To find the biaxial strain in the (0001) plane at which the band gap of Cs2O (R-3m) is 1.34 eV, within 0.01 eV, I ran a series of calculations with r2SCAN in VASP. I should add that I can only run the calculations at -2.25, -1.5, -0.75 and 0 % and at nothing in between.

To begin with I tried 0 %, which gave 1.29 eV.

Because the run at the end of the range already gave too low a value, the remaining candidates all lay on one side of it. Of those, −1.5 % was next, and it gave 1.35 eV. Since this lies within the tolerance, the search was complete after two runs.